**Candidates for a given shear modulus from crystals of the NiAs type**

Among 12 crystals of the NiAs type, which one has a shear modulus of 29.9 GPa? The tolerance is 2.0 GPa. Candidates are calculated one after another with MACE-MPA-0 in MACE. The volume per atom of each candidate is known from earlier calculations. The values are listed below.

```
candidate	volume per atom (Å³)
NiSb	17.749
AlAs	18.552
WN	9.944
AlRu	13.954
NiGe	14.286
PdSb	21.145
PtSb	21.469
MgTe	26.607
AlSb	23.676
TiAl	16.448
PaN	15.517
SmY	33.019
```

Within crystals of the NiAs type, the volumes per atom and shear moduli from earlier results mostly move in opposite directions. A larger volume per atom thus points to a lower shear modulus. This guides which candidate is tried next.

The search begins with WN, which gives a shear modulus of 233.2 GPa. This is too high. A crystal with a larger volume per atom is next: SmY, with 33.019 Å³. It gives 25.3 GPa. The result falls short of the target. So we choose MgTe, whose volume per atom is smaller at 26.607 Å³. Its result is 22.3 GPa. Contrary to expectation, MgTe moved the result away from the target. The volume per atom is only a rough guide. To bring the value up, we pick AlSb, whose volume per atom of 23.676 Å³ is smaller. This yields 16.4 GPa. The result for AlSb moved away from the target, against the rule of thumb. So volume per atom is not all that counts. With the result below the target, the next choice is PtSb, which has a smaller volume per atom of 21.469 Å³. Its result is 30.9 GPa. This is the crystal that was looked for. No further candidates need to be checked.